The share of Si replaced by Sn is varied until the volume per atom of SiGe (zinc blende), calculated with PET-OMat-S in UPET 0.3.1, lies within 0.4 Å³ of 25.5 Å³. Calculations are available only at 0, 25, 50, 75 and 100 %.

Starting at 0 %, the value is 22.0 Å³.

Too low at the end of the range: the first run leaves only one side to search. Running 25 % next gives 23.7 Å³.

A linear estimate from the last two runs puts the target near 51 %. The closest available setting is 50 %, which gives 25.7 Å³.

That lies close enough to the target of 25.5 Å³, and the search stops here.